**Worked exercise: finding the biaxial strain in the (010) plane that gives Mn4AlGaB4 (Cmmm) a chosen mean nearest-neighbour distance**

We want the biaxial strain in the (010) plane at which Mn4AlGaB4 (Cmmm) has a mean nearest-neighbour distance of 2.0040 Å. A deviation of up to 0.0005 Å is acceptable. The calculations use PBEsol in GPAW. Only the settings -1, 0, +1 and +2 % are available for the calculations.

Step 1: run at +1 %. The value is 2.0022 Å. We have a value that is too low. It is known that stretching a crystal usually moves its atoms apart. That points the search toward +2 %. With +2 % we obtain 2.0039 Å. This lies within the tolerance, so we are done.